We want the strain along [11-20] under uniaxial stress that brings the volume per atom of Li (hcp) to 20.959 Å³, give or take 0.009 Å³. Calculations with r2SCAN+rVV10, run in VASP 6.6.1, are used to find it. Only -2, -1, 0, +1 and +2 % are on offer as run settings.

First run at 0 %: 21.000 Å³. -2 % was chosen next because stretching a crystal usually gives it more volume and the last value was too high. It comes out at 20.885 Å³.

A straight line through the last two runs reaches the target at about -0.7 %. The nearest setting available is -1 %, which gives 20.962 Å³. That is within the tolerance of the target, so the search stops here after three runs.